We want to find the thickness of a film with (100) faces at which CdHgS2 (Pna2_1) has a minimum direct gap of 1.405 eV, give or take 0.030 eV. To get there we run PBEsol calculations in the unnamed plane-wave code. Keep in mind that runs are possible only at 3.6, 7.2, 10.8 and 14.3 Å, and at no other setting.

We begin at 14.3 Å, which gives 0.785 eV. Starting at the edge of the available settings gave a value below what we want. Nothing lies past that edge, so the search can only continue inward, with 10.8 Å. That run gives 0.925 eV.

Closer, but not there yet. Going further, to 7.2 Å, gives 1.108 eV. The direction was right, the step was too small. So we continue to 3.6 Å and get 1.404 eV. This is close enough to 1.405 eV, and we can stop after four runs.